Calculations at the r2SCAN level in VASP were used to locate the pressure at which Sr2ZrPbO6 (Fm-3m) attains a density of 6.544 g/cm³, to within 0.010 g/cm³. Runs can be carried out only at 0, 2.5, 5 and 7.5 GPa, with no intermediate settings.

The search starts at 0 GPa with a result of 6.439 g/cm³. With the current value too low, the choice of the next setting follows from the fact that pressure raises the density. Accordingly, 5 GPa is calculated next and yields 6.643 g/cm³. According to a linear estimate from the last two runs, the target is reached at about 2.6 GPa. At 2.5 GPa, the closest available setting, we find 6.544 g/cm³. The value is within the tolerance, which ends the search.